## Screening crystals that contain nickel for one particular mean nearest-neighbour distance

Here are 12 crystals that contain nickel. We want one whose mean nearest-neighbour distance comes to 2.52 Å, within 0.01 Å. Candidates are calculated one after another with SevenNet-l3i5 in SevenNet 0.13.0.

We already know the mean atomic mass of all candidates. Here it is:

| candidate | mean atomic mass (u) |
|---|---|
| Ni6Ge2P (P-62m) | 58.7 |
| MnAl4Co2Ni (P4/mmm) | 42.4 |
| MgGa3Ni4 (R-3m) | 58.5 |
| SrCoNiAs2 (I-4m2) | 71.0 |
| CoNiSi (P6_3/mmc) | 48.6 |
| Ni2PtRuSi4 (Pm) | 65.7 |
| NaNiO2 (R-3m) | 28.4 |
| Al4NiPt2Ru (Cmmm) | 82.2 |
| MnNi6Pt (P4/mmm) | 75.3 |
| CoNiPt2Ge4 (Pm) | 99.8 |
| CoNi3Si8 (Cmmm) | 38.3 |
| NiSi (Pnma) | 43.4 |

Past calculations on crystals that contain nickel point to a trend. A higher mean atomic mass mostly comes with a larger mean nearest-neighbour distance. This guides the choice of candidates. First up is CoNi3Si8, with a result of 2.32 Å. That is too low, so the next candidate should have a higher mean atomic mass. The choice is Ni2PtRuSi4, whose mean atomic mass is 65.7 u. It gives 2.35 Å. The result falls short. We turn to a crystal with a higher mean atomic mass: Al4NiPt2Ru, at 82.2 u. Its result is 2.56 Å. Following a straight line through the last two points leads to a mean atomic mass of about 79.1 u. Among the remaining crystals, MnNi6Pt is closest, at 75.3 u. It yields 2.49 Å. What the search needed was a crystal with a mean atomic mass between 75.3 u and 82.2 u. Both the results so far and the rule guiding the search point to that range. Among the candidates not yet tried, none lies inside it. MnNi6Pt came nearest, with 2.49 Å.